**Search over biaxial strain in the (001) plane for a target minimum direct gap of GaInN2 (Pmn2_1)**

For GaInN2 (Pmn2_1), the biaxial strain in the (001) plane is sought at which the minimum direct gap equals 0.400 eV to within 0.002 eV. The runs were made in SIESTA 5.4.2 with LDA. All calculations were performed on structures previously relaxed with PBE. Runs are possible at -2, -1, 0, +1 and +2 % and at no other settings.

A first run was made at -1 %, giving 0.394 eV. As the value is too low and the direction could not yet be judged, a second run was carried out at +1 %. A value of 0.351 eV was obtained. Since the last step moved away from the target, a run on the other side, at -2 %, was made and gave 0.400 eV. The target is met at -2 %, with 0.400 eV. In total, three runs were made.